This search looks for the biaxial strain in the (0001) plane at which the in-plane stress of YSc5N6 (P-3m1) comes to 10.468 GPa, within 1.000 GPa, using PBEsol in VASP 6.6.1. Only the settings -2.4, -1.2, +1.2 and +2.4 % are available for runs.

The search begins at +1.2 %, with a result of 5.332 GPa. Because more stretching needs more tensile stress, a result that is too low points to +2.4 % as the next setting. That run gives 10.199 GPa. With the result inside the tolerance around the target of 10.468 GPa, the search finishes after two runs.